The goal is the biaxial strain in the (001) plane that brings the volume per atom of Ti8Si5Ge3 (P2/m) to 15.716 Å³, within 0.040 Å³. We calculate with PET-MAD-S 1.6 in UPET. Runs exist only at the following settings: 0, +1.5, +3 and +4.5 %.

We start at +1.5 % and obtain 15.253 Å³. Because the value is too low and stretching a crystal usually gives it more volume, the search chooses +4.5 % next. That run returns 15.720 Å³. That matches the target of 15.716 Å³ within the tolerance, and the search ends after two runs.